Using VASP 6.6.1 at the PBEsol+SOC level, we searched for the pressure giving InP (zinc blende) a band gap of 0.756 eV, within 0.010 eV. We can carry out calculations at 0, 1, 2 and 3 GPa, and at no other settings.

We started at 0 GPa, which gives 0.543 eV. The opening run used the end setting and fell short. Only one side of the range is left to try, so the next run uses 1 GPa, giving 0.620 eV.

Linearly, the target should lie near 2.8 GPa. The closest setting available is 3 GPa, and it gives 0.761 eV. Close enough to 0.756 eV, so the search is complete.

The runs described above are listed below in the order in which they were carried out.

| pressure (GPa) | band gap (eV) |
|---|---|
| 0 | 0.543 |
| 1 | 0.620 |
| 3 | 0.761 |